Search over biaxial strain in the (0001) plane for a target density in GaBP2 (R3m)

To find the biaxial strain in the (0001) plane at which the density of GaBP2 (R3m) comes to 3.738 g/cm³ within 0.010 g/cm³, we ran PET-OMAD-S calculations in UPET. The possible settings were -2, -1, 0, +1 and +2 %, and runs were restricted to these.

The first run, at 0 %, gave 3.804 g/cm³. Because stretching a crystal usually lowers its density and the last result was too high, the next setting followed directly: +2 %. Its run gave 3.688 g/cm³. A straight line through the last two runs reached the target at about +1.1 %. The nearest available setting was +1 %, which gave 3.744 g/cm³. This was close enough to 3.738 g/cm³, which ended the search after three runs.

Below, the runs described so far are listed in the order they were carried out.

| strain (%) | density (g/cm³) |
|---|---|
| 0 | 3.804 |
| 2 | 3.688 |
| 1 | 3.744 |